Among 9 films with (001) faces, the one with an ionisation energy of 6.948 eV, within 0.080 eV, is sought. Candidates are calculated one after another with PBE, using VASP. Structural relaxation preceded these calculations and was performed with r2SCAN.

Values of band gap from earlier calculations are available for all candidates and are given below.

| candidate | crystal structure | film | band gap (eV) |
|---|---|---|---|
| Sc2TaNbO8(001) | Immm | 10.3 Å | 2.025 |
| InI(001) | Cmcm | 9.3 Å | 1.812 |
| ZrHfO4(001) | P-42_1m | 12.9 Å | 3.584 |
| Si(001) | diamond | 6.8 Å, H-capped | 1.688 |
| ZrO2(001) | P2_1/c | 10.3 Å | 3.566 |
| YSc4N5(001) | I4/m | 9.1 Å | 0.167 |
| SiO2(001) | rutile | 6.7 Å | 2.490 |
| HfO2(001) | Pbca | 10.1 Å | 3.732 |
| LuVO4(001) | I4_1/a | 8.2 Å | 2.569 |

Earlier results for films with (001) faces show that a larger band gap mostly goes with a higher ionisation energy. This tendency guided the choice of candidates.

For the first candidate, InI(001), the ionisation energy comes out as 5.234 eV. The value falls short of the target. The next candidate therefore has a larger band gap: ZrO2(001), at 3.566 eV, which gives 6.999 eV. This crystal is therefore the one sought.